Searching films with (010) faces for a wanted ionisation energy

Among 15 films with (010) faces, which one has an ionisation energy close to 6.14 eV? We accept anything within 0.20 eV. Each run is a PBEsol calculation in CP2K. The atoms were not relaxed in these runs. That step had been done before, with r2SCAN. Earlier calculations already give the band gap for each candidate. The table shows them.

```
candidate         crystal structure    film  band gap (eV)
Na3In2CoO6(010)                C2/m   4.7 Å          0.291
Al2In3As3P2(010)                 Cm   4.1 Å          1.816
Ge2SiN4(010)                 P2_1/m   7.6 Å          0.950
MgHf2O5(010)                   Cmcm  10.3 Å          3.492
Ga4CdBi4S(010)                  R3m   6.6 Å          0.150
Sr3P4(010)                     Fdd2   4.3 Å          1.320
CuAgS(010)                     Pnma   7.9 Å          1.552
ZrHfO4(010)                      Pc   5.2 Å          3.994
TaNbO5(010)                  P2_1/m   5.7 Å          2.200
Li5AlO4(010)                   Pmmn  12.8 Å          3.315
Sc4InN5(010)                   Immm   9.0 Å          0.687
TaVO5(010)                   P2_1/m   3.7 Å          1.828
YScN2(010)                     C2/m   9.9 Å          0.594
Ge2Sb2Te5(010)                   Cm   6.0 Å          0.782
KSeCN(010)                     Pbcm  16.7 Å          3.607
```

Among films with (010) faces, earlier results link the two properties. A larger band gap mostly comes with a higher ionisation energy. That guides the next choice.

We calculate Sc4InN5(010) first and get 4.01 eV. Too low. We move to TaNbO5(010), whose band gap is larger at 2.200 eV. That gives 6.21 eV. This meets 6.14 eV within the tolerance. So the search has found its crystal.